We look for a crystal among 10 crystals that contain nitrogen with an effective electron mass of 0.118 mₑ. A deviation of up to 0.020 mₑ is accepted. Each candidate is calculated separately with GPAW 26.7.0 at the PBE level. The minimum direct gap of every candidate is already known from earlier calculations. Here they are.

| candidate | structure | minimum direct gap (eV) |
|---|---|---|
| YGaN2 | P3m1 | 1.009 |
| Sc2Al2InN5 | C2/m | 1.617 |
| HfNF | Pmn2_1 | 2.751 |
| NaNbN2 | R-3m | 1.310 |
| YAlN2 | P4/mmm | 0.341 |
| Al3InB2N6 | P3m1 | 1.021 |
| B3As3N8 | Pm | 0.954 |
| Si2GeSn3N8 | C2 | 1.023 |
| Al2GaN3 | I4/mmm | 3.134 |
| GeSn2N4 | P2_1/m | 0.369 |

The choice is guided by earlier results for crystals that contain nitrogen. They show that a larger minimum direct gap mostly comes with a larger effective electron mass.

First up is NaNbN2, with an effective electron mass of 0.634 mₑ.

This is too high. So we pick a crystal with a smaller minimum direct gap: YAlN2, at 0.341 eV. It gives 0.073 mₑ.

The last two results suggest, by a straight line, a minimum direct gap of about 0.419 eV. Among those left, GeSn2N4 is nearest with 0.369 eV. It yields 0.110 mₑ.

Result: GeSn2N4 gives 0.110 mₑ, which meets the target.